# Crystals of three elements: screening for a target maximum zone-centre phonon frequency without LO shift

We calculate the maximum zone-centre phonon frequency without LO shift of 13 crystals of three elements one by one with LDA in CP2K 2026.2 until one reaches 440.75 cm⁻¹ within 20.00 cm⁻¹.

The table shows the mean nearest-neighbour distance of every candidate, taken from earlier calculations.

| candidate | mean nearest-neighbour distance (Å) |
|---|---|
| CoNiSi4 (P4/mmm) | 2.2826 |
| SiGe2Pb (Pmm2) | 2.4762 |
| ZnHg3Se4 (Amm2) | 2.5321 |
| SnPb3S4 (Pm-3m) | 2.8883 |
| Al4SbAs3 (Pmm2) | 2.4649 |
| Al3P2N (Imm2) | 2.0484 |
| InTlSe2 (I4/mcm) | 2.7965 |
| Ga2PBr (R3m) | 2.4605 |
| AlNiCu (P3m1) | 2.4275 |
| TiSiC2 (P-4m2) | 1.9188 |
| TiSnS4 (Imma) | 2.4335 |
| ScAgI4 (P2/m) | 2.8631 |
| GaAlAs2 (P-4m2) | 2.4352 |

The search relies on earlier results for crystals of three elements, in which a larger mean nearest-neighbour distance mostly comes with a lower maximum zone-centre phonon frequency without LO shift.

First we calculate SiGe2Pb and obtain 352.94 cm⁻¹. The last value lies below the target, so the next candidate needs a smaller mean nearest-neighbour distance. We choose AlNiCu (2.4275 Å), which gives 361.84 cm⁻¹. Too low. We therefore turn to CoNiSi4, whose mean nearest-neighbour distance is smaller at 2.2826 Å, and obtain 441.96 cm⁻¹. The result identifies this crystal as the one sought, which completes the search.